The search covers 11 crystals that contain lithium. Target: a shear modulus of 37.3 GPa, within 1.0 GPa. Each candidate is calculated in turn, with MACE-MPA-0 in MACE 0.3.16. The formation energy of every candidate is known from earlier calculations. It is listed below.

<table>
<tr><th>candidate</th><th>structure</th><th>formation energy (eV/atom)</th></tr>
<tr><td>LiAlGe</td><td>half-Heusler</td><td>−0.2625</td></tr>
<tr><td>LiAlPtSn</td><td>F-43m</td><td>−0.5185</td></tr>
<tr><td>Li4Mg4AsP3</td><td>P-43m</td><td>−0.7584</td></tr>
<tr><td>Li2PtOsO6</td><td>R-3</td><td>−1.3002</td></tr>
<tr><td>Li3Ag3AsP</td><td>P3m1</td><td>−0.3129</td></tr>
<tr><td>CaLiZn2</td><td>F-43m</td><td>−0.1562</td></tr>
<tr><td>Li3AlGa2O6</td><td>P31m</td><td>−2.2042</td></tr>
<tr><td>Li3Ga2Ag3</td><td>P-6m2</td><td>−0.2067</td></tr>
<tr><td>Li9Sn4</td><td>P6_3/mmc</td><td>−0.3764</td></tr>
<tr><td>Li2MnCl4</td><td>I4/mmm</td><td>−1.5884</td></tr>
<tr><td>Li2NbAsO6</td><td>R3</td><td>−2.1195</td></tr>
</table>

Earlier results for crystals that contain lithium show a trend. Those with a higher formation energy mostly have a lower shear modulus. This guides the choice.

The opening candidate, Li3Ga2Ag3, yields 20.1 GPa. The result is too low. Next is Li4Mg4AsP3, with a lower formation energy (−0.7584 eV/atom). It gives 37.9 GPa. This is the crystal sought. The search ends.